Among 8 crystals of space group I-42m, a crystal with a mean nearest-neighbour distance of 2.583 Å, within 0.004 Å, is sought. Candidates are calculated one after the other with OFR2 in VASP 6.6.1. The following table gives the mean atomic mass, already known, for each candidate.

| candidate | mean atomic mass (u) |
|---|---|
| Cu2HgSiTe4 | 108.3 |
| CdAu2GeTe4 | 136.2 |
| CdAu2SiTe4 | 130.6 |
| Ag2HgSiTe4 | 119.4 |
| TlCd2AgSe4 | 106.6 |
| MgCd2HgSe4 | 95.7 |
| InCd2AgSe4 | 95.4 |
| CdAu2SnTe4 | 141.9 |

For crystals of space group I-42m, it is known from earlier results that a higher mean atomic mass mostly goes with a larger mean nearest-neighbour distance. Candidates are chosen with this in mind. A first calculation was made for CdAu2SiTe4, giving 2.628 Å. That is too high, so the next candidate should have a lower mean atomic mass: Ag2HgSiTe4, with a mean atomic mass of 119.4 u. It gives 2.628 Å. Since the result was too high, Cu2HgSiTe4 was chosen next for its lower mean atomic mass of 108.3 u. A value of 2.581 Å was obtained. The target of 2.583 Å is met by this crystal, so the search is ended here.